For Li3Sb (Fm-3m), the strain along [110] under uniaxial stress is changed until the minimum direct gap is 2.43 eV, within 0.01 eV. All runs are done with PW91 in FLEUR. The structures used here were relaxed with PBEsol before these calculations were made. Only the values -1.6, -0.8, 0, +0.8 and +1.6 % can be sampled in the calculations.

A first run at 0 % yields 2.49 eV. The result is above the target. A single run cannot show the direction, so the next run is at -1.6 %. It gives 2.51 eV. The value moved away from the target. The next run goes the other way, to +1.6 %. It gives 2.38 eV. The runs at 0 % and +1.6 % lie on either side of the target. The next setting, +0.8 %, lies between them and gives 2.43 eV. This value is close enough to the target. The search is complete after four runs.

All runs described above are listed below in the order they were made.

```
strain (%)  minimum direct gap (eV)
0                              2.49
-1.6                           2.51
1.6                            2.38
0.8                            2.43
```